# A crystal with a given surface energy among films with (110) faces

We search 12 films with (110) faces for a surface energy of 0.340 J/m², within 0.080 J/m². Each candidate is calculated in turn with PET-OMat-S+D3(BJ) in UPET 0.3.1.

The following table gives the mean nearest-neighbour distance of every candidate. The values come from earlier calculations.

| candidate | crystal structure | film | mean nearest-neighbour distance (Å) |
|---|---|---|---|
| Sc4InN5(110) | I4/mmm | 6.8 Å | 2.2032 |
| ZnSiAs2(110) | I-42d | 5.9 Å | 2.3620 |
| TiO2(110) | C2/m | 7.1 Å | 1.8261 |
| HgTe(110) | zinc blende | 6.9 Å | 2.8080 |
| LuN(110) | rock salt | 10.1 Å | 2.2189 |
| LiPN2(110) | I-42d | 6.4 Å | 1.6922 |
| ZnS(110) | zinc blende | 9.5 Å | 2.2937 |
| ZrHfO4(110) | I4_1/a | 3.6 Å | 1.9944 |
| InCuSe2(110) | I-42d | 4.2 Å | 2.4535 |
| AlCuTe2(110) | I-42d | 6.4 Å | 2.5631 |
| BAs(110) | zinc blende | 15.3 Å | 2.0496 |
| RbBr(110) | CsCl type | 14.4 Å | 3.5469 |

The choice is guided by earlier results for films with (110) faces. In these, the surface energy is mostly lower where the mean nearest-neighbour distance is larger.

First candidate: RbBr(110). Result: 0.259 J/m².

This is too low. A crystal with a smaller mean nearest-neighbour distance is next: HgTe(110), with 2.8080 Å. It gives 0.286 J/m².

This is the crystal sought. The search ends after two runs.